Out of 12 crystals that contain iron, the search looks for one with a volume per atom of 9.15 Å³ ± 0.40 Å³. Each candidate is calculated in turn with PET-MAD-S 1.6 in UPET 0.3.1.

The mean atomic mass, known for all candidates, is given in the table below.

| candidate | structure | mean atomic mass (u) |
|---|---|---|
| FeB4 | Pnnm | 19.82 |
| FeSe2 | Pnnm | 71.26 |
| BaFe2P2 | I4/mmm | 62.19 |
| LaFe2P2 | I4/mmm | 62.51 |
| Fe3RuC4 | R3 | 39.58 |
| FeN | zinc blende | 34.93 |
| HfFeGe | P-62m | 102.32 |
| FeNiB2 | Pmc2_1 | 34.04 |
| FeIr3 | Cu3Au type | 158.13 |
| TaFeP | Pnma | 89.26 |
| Ti2FeRuO6 | R3 | 34.86 |
| SrFe2P2 | I4/mmm | 52.25 |

The search draws on a tendency seen in earlier results for crystals that contain iron, where those with a higher mean atomic mass mostly also have a larger volume per atom.

The search starts with FeSe2, which gives 16.54 Å³.

To bring the result down, a crystal with a lower mean atomic mass is chosen, namely FeB4 at 19.82 u, and it yields 7.08 Å³.

The straight line through the two most recent results reaches the target at a mean atomic mass of about 31.08 u. FeNiB2, whose mean atomic mass of 34.04 u is nearest, yields 7.75 Å³.

A straight line through the last two results puts the target at a mean atomic mass of about 63.75 u. Of the remaining candidates, LaFe2P2 comes nearest (62.51 u) and gives 16.03 Å³.

A linear estimate from the last two results places the target near a mean atomic mass of 38.85 u. The closest remaining candidate is Fe3RuC4, at 39.58 u, which yields 8.87 Å³.

As the result falls within the tolerance, this crystal is the one the search was for.